## Which biaxial strain in the (0001) plane gives the target band gap in Si6SnC7 (R3m)

Aim: find the biaxial strain in the (0001) plane at which Si6SnC7 (R3m) has a band gap of 2.048 eV, within 0.004 eV. Method: GFN1-xTB, run in tblite. The structures used here were relaxed in advance at the r2SCAN level. No setting other than 0, +1, +2 and +3 % can be run.

The search begins at 0 %, which gives 1.984 eV. +1 % comes next and gives 2.050 eV. The opening run, made at the end of the range, came out too low, which left only one direction to search. The result is within the tolerance. The search is complete after two runs.